### Search of crystals of space group R3 for a wanted formation energy

Here the task is to pick, out of 11 crystals of space group R3, one whose formation energy is -2.0453 eV/atom, within 0.0900 eV/atom. Each candidate is run separately with PBE in VASP 6.6.1.

Based on earlier calculations, the candidates have the following volume per atom:

| candidate | volume per atom (Å³) |
|---|---|
| YGaIn2O6 | 12.8 |
| TiFe2BiO6 | 11.8 |
| TiMn3O6 | 10.5 |
| Al2In2S3O3 | 15.0 |
| LaFe2SbO6 | 12.0 |
| Mg2TiGeO6 | 10.3 |
| Ni3PdSi4 | 12.3 |
| NaLiTaNbS6 | 20.8 |
| Si7C | 15.9 |
| Ga7Sb3As4 | 26.3 |
| LaYScSbO6 | 15.0 |

For crystals of space group R3, earlier results suggest that a larger volume per atom usually comes with a higher formation energy, so the choice follows that trend.

The first candidate is Al2In2S3O3, and its formation energy comes out as -1.2455 eV/atom.

Too high. Moving to a smaller volume per atom, the next candidate is TiMn3O6 at 10.5 Å³, giving -2.0509 eV/atom.

Close enough: this is the crystal that was wanted.